We wish to determine the biaxial strain in the (001) plane that brings the density of CsSnI2Br (P4/mmm) to 4.15 g/cm³, to within 0.01 g/cm³. The calculations are made in GPAW 26.7.0 with r2SCAN. The calculations can be carried out only at the following settings: -1.5, -0.75, 0, +0.75 and +1.5 %.

At 0 %, the calculated value is 4.26 g/cm³. Our result is too high, and we use what is known to decide the next step. As stretching a crystal usually lowers its density, the appropriate setting is +0.75 %. With it we obtain 4.20 g/cm³. If we draw a straight line through the last two runs, it meets the target at roughly +1.38 %. We therefore take the nearest available setting, +1.5 %, and obtain 4.15 g/cm³. With this result the target is met within the tolerance. In total the search required three runs.

The table below lists all the runs described above, in the order in which they were carried out.

| strain (%) | density (g/cm³) |
|---|---|
| 0 | 4.26 |
| 0.75 | 4.20 |
| 1.5 | 4.15 |